Which of 13 crystals of space group P6/mmm has a density of 6.0 g/cm³ within 0.4 g/cm³? To answer this, candidates were calculated one after another using LDA as implemented in VASP. The candidates and their known mean atomic mass are as follows.

```
candidate  mean atomic mass (u)
Hf                        178.5
RbAu5                     178.4
TiO2                       26.6
Be                          9.0
Bi                        209.0
W                         183.8
ZrH2                       31.1
Cr                         52.0
NaHg2                     141.4
Ge                         72.6
In2Bi                     146.2
YRh5                      100.6
Na2Ag                      51.3
```

Previous results for crystals of space group P6/mmm show a general tendency for the density to be higher when the mean atomic mass is higher, and candidates were chosen with this in mind. We began with Bi, obtaining a density of 11.7 g/cm³. The value lies above the target. The next candidate, NaHg2, has a lower mean atomic mass of 141.4 u and yields 10.6 g/cm³. As the result exceeds the target, we turned to Ge, whose mean atomic mass is lower (72.6 u). The calculated value is 6.7 g/cm³. Joining the last two points by a straight line suggests a mean atomic mass of roughly 60.3 u. We therefore calculated Cr (52.0 u), the closest of those left, obtaining 7.8 g/cm³. That Cr lies further from the target than expected shows that the mean atomic mass is not all that matters. As the result exceeds the target, we turned to TiO2, whose mean atomic mass is lower (26.6 u). The calculated value is 5.3 g/cm³. A linear estimate from the two most recent results places the target near a mean atomic mass of 33.7 u. The nearest remaining candidate is ZrH2, with 31.1 u, which yields 6.2 g/cm³. This is the crystal sought, identified after six runs.